### Screening of crystals of space group R3m for a chosen value of the density

Using LAMMPS at the Stillinger-Weber level, I search 15 crystals of space group R3m for a density of 5.10 g/cm³, with a tolerance of 0.10 g/cm³, calculating one candidate at a time. For guidance, the table below gives the known mean atomic mass of each candidate.

| candidate | mean atomic mass (u) |
|---|---|
| Hg7Se2S5 | 123.0 |
| Zn2Hg3Se2S3 | 98.7 |
| Zn5Te3Se2 | 86.8 |
| ZnCd4Se2S3 | 76.9 |
| Zn7Se3S4 | 58.8 |
| ZnCd3TeSe3 | 95.9 |
| Cd7Se3S4 | 82.3 |
| Cd5Te2SeS2 | 96.0 |
| Cd4HgS5 | 81.1 |
| Zn2Cd2HgS5 | 71.6 |
| Cd5TeSeS3 | 86.5 |
| Cd3Hg4Se3S4 | 107.5 |
| CdHgTeSe | 129.9 |
| Zn2CdHgS4 | 71.5 |
| CdZnS2 | 60.5 |

Since earlier results for crystals of space group R3m mostly pair a higher mean atomic mass with a higher density, I use the mean atomic mass to pick which candidate to try.

For the first candidate, Cd7Se3S4, the calculation gives 5.25 g/cm³.

Since the value is too high, the next candidate should have a lower mean atomic mass. I take Cd4HgS5 (81.1 u), which yields 5.41 g/cm³.

The result for Cd4HgS5 moved away from the target, against the rule of thumb, so the mean atomic mass is not all that matters. With the result above the target, I move to ZnCd4Se2S3, whose mean atomic mass of 76.9 u is lower. The calculation gives 5.14 g/cm³.

The value agrees with 5.10 g/cm³ within the tolerance, so this crystal is the answer to the search.